We seek the shear strain between [001] and [110] at which the band gap of AlSb (zinc blende) equals 1.126 eV to within 0.020 eV. The calculations use PBEsol as implemented in GPAW 26.7.0. Runs are limited to 0, +1.8, +3.6 and +5.4 %, and no intermediate settings are available.

The first run, at +3.6 %, gives 0.962 eV.
The value falls short of the target. Since one run alone does not indicate the direction, we try 0 % next and obtain 1.180 eV.
The target is bracketed by the runs at 0 % and +3.6 %. A calculation at +1.8 %, in between, yields 1.090 eV.
The settings 0 % and +1.8 % are neighbours, and their results bracket the target of 1.126 eV. Neither result is within the tolerance, so no setting satisfies the search. The best available is +1.8 %, which gives 1.090 eV, while a linear estimate places the target at about +1.1 %.